Finding the share of O replaced by S at which AlWO4 (Cmmm) reaches a target lattice parameter c

At what share of O replaced by S is the lattice parameter c of AlWO4 (Cmmm) equal to 3.109 Å, within 0.030 Å? We answer with PBEsol runs in Quantum ESPRESSO 7.5. We may compute the crystal at 0, 12.5, 62.5 and 100 % and at no other setting.

At 12.5 %, the first run gives 2.915 Å.

Too low. A single run does not tell the direction, so we try 0 % as well and get 2.821 Å.

Drawing a straight line through the last two points puts the target near 38 %. We run the nearest setting, 62.5 %, and get 3.124 Å.

The result meets the target 3.109 Å within the tolerance, so no further run is needed.

The complete sequence of runs is given in the table that follows.

\begin{tabular}{lr}
\hline
share replaced (\%) & c (Å) \\
\hline
12.5 & 2.915 \\
0 & 2.821 \\
62.5 & 3.124 \\
\hline
\end{tabular}